This search looks for the thickness of a film with (100) faces at which MgZn3S4 (Pmn2_1) has a band gap of 3.15 eV, within 0.03 eV. Each run uses PBE+D3(BJ) in SIESTA 5.4.2. The structures used here come from an earlier relaxation with PBEsol. Runs are available only at 3.8, 5.7, 7.7 and 9.6 Å.

Starting at 5.7 Å, the calculation gives 3.31 eV.

The result is too high. To learn the direction, a second run is made at 9.6 Å. It gives 3.14 eV. This is within the tolerance of the target, so the search stops.